## Finding the thickness of a film with (010) faces that gives Na3ScCl6 (P2_1/c) a set ionisation energy

The ionisation energy of Na3ScCl6 (P2_1/c) depends on the thickness of a film with (010) faces. We look for the setting that gives 7.370 eV, within 0.004 eV. Each run uses r2SCAN in the unnamed code. All structures are first relaxed with PBE. Only then do we compute the values. Only a fixed set of settings is available: 3.6, 7.2, 10.8 and 14.4 Å.

We begin with 10.8 Å. This gives 7.383 eV. The value is too high. One run does not show which way to go, so we try 7.2 Å. It gives 7.372 eV. This lies within the tolerance of the target, so the search ends.